# Search over strain along [001] under uniaxial stress for a target volume per atom in MnSiN2 (P3m1)

The strain along [001] under uniaxial stress is sought at which MnSiN2 (P3m1) has a volume per atom of 9.364 Å³ (tolerance 0.010 Å³). Runs are done with PBEsol in VASP 6.6.1. No settings other than -4.5, -3, -1.5 and 0 % can be run.

At 0 %, the first calculation yields 9.456 Å³.

The result so far is too high, and stretching a crystal usually gives it more volume. On that basis the search continues with −3 %, which returns 9.295 Å³.

A straight line through the last two runs reaches the target at about −1.7 %. The nearest available setting, −1.5 %, gives 9.369 Å³.

This is within tolerance of the target, and the search ends.